Task: find the thickness of a film with (110) faces at which the mean nearest-neighbour distance of SiS2 (I-42d) reaches 2.1086 Å, within 0.0020 Å. Each run calculates the mean nearest-neighbour distance with PBE in GPAW 26.7.0. Calculations can be run at 6, 8, 10 and 12 Å and at no other settings.

A first run at 8 Å yields 2.0835 Å. To find the direction from a result that is too low, a second run is made at 10 Å, giving 2.0988 Å. Since the last step fell short, the next run goes on to 12 Å and gives 2.1080 Å. That is close enough to 2.1086 Å, and no further runs are made.